Here the aim is to adjust the biaxial strain in the (110) plane until the density of ZrSnPb2O6 (P4mm) comes within 0.01 g/cm³ of 8.39 g/cm³. Each run is a calculation with PET-MAD-S 1.6 in UPET 0.3.1. In the present case, a calculation can be run at -1, -0.5, 0, +0.5 and +1 % only.

At 0 %, the calculated value is 8.44 g/cm³. The value so far is too high. We know that stretching a crystal usually lowers its density, so the next setting to try is +0.5 %. It gives 8.39 g/cm³. This lies within the tolerance, and we stop the search at this point.